# Finding the pressure that gives AlGa2AsN4 (P-4m2) the wanted volume per atom

The question here is at which pressure the volume per atom of AlGa2AsN4 (P-4m2) reaches 11.977 Å³, within 0.040 Å³. I answer it with calculations using PET-OMat-S in UPET. The setup allows runs at 0, 3, 6, 9 and 12 GPa, with no settings in between or beyond these.

At 12 GPa the result is 11.596 Å³.

So far the result is too low. It is known that pressure lowers the volume per atom. That points to 6 GPa as the next setting, and it gives 11.993 Å³. This lies within the tolerance of the target, so the search ends here.